For Y2O3 (Pbcn), the share of O replaced by S is varied until the band gap reaches 4.280 eV within 0.100 eV. All runs use LDA in VASP. These calculations start from structures relaxed with another method, PBEsol. Only the settings 0, 16.7, 50, 83.3 and 100 % are supported for runs.

The first run, at 83.3 %, gives 2.118 eV. The result lies below the target. To find the direction, a second run at 16.7 % is needed, and it gives 2.893 eV. The direction was right, the step too small. Continuing to 0 % gives 4.223 eV. With this result inside the tolerance, the workflow finishes after three runs.